Which of 10 crystals of space group R3m has a band gap of 0.33 eV, within 0.07 eV? We calculate the band gap one candidate at a time with PBEsol in VASP. The geometries used here come from an earlier relaxation with LDA.

Below, each candidate is listed with its mean atomic mass, which we already know.

```
candidate    mean atomic mass (u)
Ge3C                         57.5
SiC                          20.0
ZrVSiN                       46.1
InGaZnO4                     44.8
Si3SnO8                      27.6
Hg2TeS                      140.2
YInAgAu3                    150.4
SiGe3                        61.5
In2SiS                       72.4
Zn3Cd2Se2S3                  67.5
```

Earlier results give us a hint for crystals of space group R3m. Those whose mean atomic mass is higher mostly have a band gap that is smaller, so we pick candidates with that in mind.

For SiC, the first candidate, we obtain 1.73 eV. We need to come down, so we try a higher mean atomic mass: In2SiS at 72.4 u, which gives 0.00 eV. The last two results, joined by a straight line, call for a mean atomic mass of about 62.4 u. We take SiGe3, the nearest remaining match at 61.5 u, and get 0.34 eV. SiGe3 gives 0.34 eV, which meets the target of 0.33 eV. We needed three runs to get there.